We want to find, among 11 crystals that contain scandium, one with a mean nearest-neighbour distance of 2.05 Å, give or take 0.04 Å. Candidates are calculated one after another with r2SCAN in VASP.

We already have the mean atomic mass for all the candidates. It is given in the table below.

| candidate | mean atomic mass (u) |
|---|---|
| Sc2In (P6_3/mmc) | 68.24 |
| Sc3Zn2AlO8 (R-3m) | 30.04 |
| Sc2GaInO6 (R-3) | 37.04 |
| ScAuGe (P6_3mc) | 104.85 |
| ScGeSnSb3Te8 (Pm) | 115.88 |
| YSc4BN6 (P2/m) | 30.30 |
| Y2ScAl3N6 (P3m1) | 32.31 |
| La2YSc3O9 (P3m1) | 43.04 |
| Sc5In3N8 (P3m1) | 42.58 |
| Sc2In2BN5 (R3m) | 40.04 |
| ScTa2AlO8 (P1) | 46.82 |

In earlier work on crystals that contain scandium, the mean nearest-neighbour distance has generally been larger where the mean atomic mass is higher, so we pick candidates with that in mind.

1. We start with Sc3Zn2AlO8, which gives 1.99 Å.
2. This is below the target, so we move to a crystal with a higher mean atomic mass, namely Sc2GaInO6 (37.04 u), which gives 2.04 Å.

That makes this the crystal we were after, and the search is complete.